Among 14 crystals that contain aluminium, we searched for one with a minimum direct gap of 1.135 eV, within 0.100 eV, calculating the minimum direct gap with PBEsol+D3(BJ) in VASP for one candidate at a time. Prior calculations supplied the formation energy for the candidates, which is tabulated as follows.

```
candidate    structure  formation energy (eV/atom)
LiAlSe2            R3m                     -0.8995
AlGa2P3         P6_3mc                     -0.4106
AlGa2As3        P6_3mc                     -0.2920
AlGa2N3         P6_3mc                     -0.9863
Al2In2SbAs3         Pm                     -0.1596
GaAlSb2         Pmn2_1                     -0.0312
Al2In4As5P        P3m1                     -0.1868
Al4As3P           Amm2                     -0.3941
Al2TeSe            R3m                     -0.3793
AlBP2            P-4m2                     -0.2197
Al4SbAs3         P-43m                     -0.2511
MgAl2H8          P-3m1                      0.0070
Al4As3P           Pmm2                     -0.3955
GaAlN2          Pmn2_1                     -1.1348
```

Earlier results for crystals that contain aluminium showed that those with a higher formation energy mostly had a smaller minimum direct gap. This trend guided the choice of candidates.

We began with GaAlSb2, which gave 0.468 eV. Since the value fell short of the target, the next candidate was chosen with a lower formation energy. The calculation for AlBP2 (-0.2197 eV/atom) yielded 0.539 eV. To raise the result, we selected Al4As3P (Amm2), whose formation energy of -0.3941 eV/atom was lower, and obtained 1.242 eV. A linear estimate based on the last two results gave a formation energy of about -0.3676 eV/atom. The candidate Al2TeSe, with -0.3793 eV/atom, was closest and resulted in 1.164 eV. The search among crystals ended here, as this candidate matched the target within the tolerance.